### Searching crystals that contain sulfur for a chosen elastic constant C11

Among 15 crystals that contain sulfur, we search for one with an elastic constant C11 of 75 GPa, within 5 GPa, calculating each candidate in turn with SevenNet-l3i5 in SevenNet.

Each candidate's volume per atom comes from earlier calculations and appears in the table below.

| candidate | volume per atom (Å³) |
|---|---|
| Zn6Se5S (R3) | 23.1 |
| ZnBeS2 (I-42d) | 17.1 |
| Ge2SeS (R-3m) | 21.6 |
| Cd5Se4S (R3m) | 29.2 |
| SrLi4CS (P-6m2) | 17.9 |
| Hf2SN2 (P6_3/mmc) | 14.3 |
| Mg4TeSeS2 (P3m1) | 26.6 |
| Zn6Te4SeS (P3) | 27.0 |
| LaFeS3 (cubic perovskite) | 18.5 |
| LaCeTa2S2 (P4mm) | 24.0 |
| Zn2CdHgS4 (P3m1) | 23.4 |
| Y4Sb2S3 (P-6m2) | 27.9 |
| Ti2S2O (P-6m2) | 15.7 |
| CdHgTeS (P3m1) | 31.5 |
| AlGaIn2S6 (P-6m2) | 21.5 |

Earlier results for crystals that contain sulfur show that those with a larger volume per atom mostly have a lower elastic constant C11. This trend guides the choice of candidates. The search starts with Ge2SeS. Its elastic constant C11 is 97 GPa. That is too high, so we pick a crystal with a larger volume per atom: Zn2CdHgS4, with 23.4 Å³. It gives 81 GPa. A straight line through the last two results puts the target at a volume per atom of about 24.1 Å³. Of the remaining candidates, LaCeTa2S2 comes nearest with 24.0 Å³, and it gives 117 GPa. Here the rule of thumb fails: LaCeTa2S2 lands further from the target, and the volume per atom proves only a rough guide. The search continues. Since the value lies above the target, we choose Y4Sb2S3 for its larger volume per atom, 27.9 Å³. Its result is 69 GPa. The last two results, joined by a straight line, suggest a volume per atom of about 27.4 Å³. Among those left, Zn6Te4SeS (27.0 Å³) fits best. Its result is 73 GPa. The result meets the target of 75 GPa, so this crystal is the answer.